**SnSbCl (P3m1): the pressure required for a specified lattice parameter c**

The question addressed here was at which pressure the lattice parameter c of SnSbCl (P3m1) would equal 5.40 Å to within 0.02 Å. It was answered with r2SCAN+D3(BJ) calculations in VASP 6.6.1. The grid of settings comprised 0, 2, 4 and 6 GPa only.

At 6 GPa, the initial calculation yielded 5.29 Å.

The result was too low. It is known that pressure usually shortens the lattice parameters. The search therefore moved to 4 GPa, and this run gave 5.39 Å. This was within the tolerance, and the search ended.